## Finding the biaxial strain in the (11-20) plane at which MgZnO2 (P3m1) reaches a target in-plane stress

The task is to tune the biaxial strain in the (11-20) plane for MgZnO2 (P3m1) until its in-plane stress is -1.6 GPa, give or take 0.2 GPa. Each run is a rigid-ion Morse calculation in LAMMPS 22 Jul 2025. The setting is limited to a fixed set. It can take -1.5, -0.75, +0.75 and +1.5 %, and nothing in between.

Starting at +0.75 % gives 1.1 GPa. We try -0.75 % next, because the value is too high and more stretching needs more tensile stress. The run gives -0.9 GPa. The linear estimate from the last two runs is about -1.27 %. We take -1.5 %, the closest available setting. The result is -1.7 GPa. Close enough. The search stops after three runs.

All runs so far are collected in the table below, in order.

<table>
<tr><th>strain (%)</th><th>in-plane stress (GPa)</th></tr>
<tr><td>0.75</td><td>1.1</td></tr>
<tr><td>-0.75</td><td>-0.9</td></tr>
<tr><td>-1.5</td><td>-1.7</td></tr>
</table>